A search among crystals that contain titanium for a chosen formation energy

Of 10 crystals that contain titanium, the aim was to identify one with a formation energy of -0.8575 eV/atom, to within 0.0300 eV/atom. The formation energy was obtained with PET-OMAD-S in UPET, candidate by candidate. Before the search, the mean nearest-neighbour distance of every candidate was available from earlier work, and these values were tabulated as follows.

| candidate | mean nearest-neighbour distance (Å) |
|---|---|
| TiSe (Pnma) | 2.514 |
| TiNbSi2Ge2 (C2) | 2.578 |
| TiAlPd2 (Heusler) | 2.675 |
| Ti2CuRu (P4/mmm) | 2.631 |
| HfTi3Si4 (Pmmn) | 2.600 |
| TiSiGe (Pmc2_1) | 2.540 |
| Ti5Mo2C3N4 (Imm2) | 2.103 |
| TiTaSi4 (C2/m) | 2.489 |
| Ti2TaNbAl8 (Cm) | 2.698 |
| Ti4MoN5 (R-3m) | 2.099 |

Earlier results for crystals that contain titanium showed that those with a larger mean nearest-neighbour distance mostly had a higher formation energy, and this guided the choice of candidates.

The calculation for TiSiGe, the first candidate, gave -0.5034 eV/atom.

This was too high, so a crystal with a smaller mean nearest-neighbour distance was tried next: TiTaSi4, with a mean nearest-neighbour distance of 2.489 Å. It gave -0.5473 eV/atom.

A linear estimate from the last two results put the target near a mean nearest-neighbour distance of 2.129 Å. The closest remaining candidate was Ti5Mo2C3N4 (2.103 Å), which gave -1.2207 eV/atom.

The search ended without a match. Based on the results and the rule that guided the search, the wanted crystal should have had a mean nearest-neighbour distance between 2.103 Å and 2.489 Å, but none of the untried candidates fell in that range. The closest result was that of TiTaSi4, at -0.5473 eV/atom.